The task is to find, among 13 crystals that contain gallium, one whose formation energy equals -0.456 eV/atom to within 0.070 eV/atom. Candidates are calculated one after another with PBEsol, using VASP. Previous calculations have established the volume per atom of all the candidates, which are summarised in the table below.

```
candidate       structure  volume per atom (Å³)
Ga4GeSn3            I-42m                  21.5
AlGa2InO6              R3                  10.1
Ga3InSb3As             Cm                  28.4
Ga4As3P                Pm                  22.0
Y6AlGaC2             R-3m                  22.4
GaAuTeS              Aem2                  25.0
AlGaIn2N4            Cmmm                  11.1
Ta3ZnGa              Cmmm                  16.1
AlGa2In3Sb3As3       P31m                  28.5
ScGa4In3N8             P1                  13.2
AlGa7Sb3As5            Pm                  24.8
Sc3GaInN5            I4mm                  11.2
Ga3InO6               R32                  10.5
```

Among crystals that contain gallium, previous calculations indicate that a larger volume per atom usually goes with a higher formation energy. This trend informs which candidate to examine next.

1. For Sc3GaInN5, the first crystal examined, the result is -1.197 eV/atom.
2. With the value below the target, Ta3ZnGa is chosen for its larger volume per atom of 16.1 Å³. Its result is -0.136 eV/atom.
3. A linear estimate from the last two results gives a volume per atom of about 14.6 Å³. ScGa4In3N8 is nearest among those left. Its volume per atom is 13.2 Å³, and it gives -0.486 eV/atom.

ScGa4In3N8, with -0.486 eV/atom, is the crystal sought, found after three runs.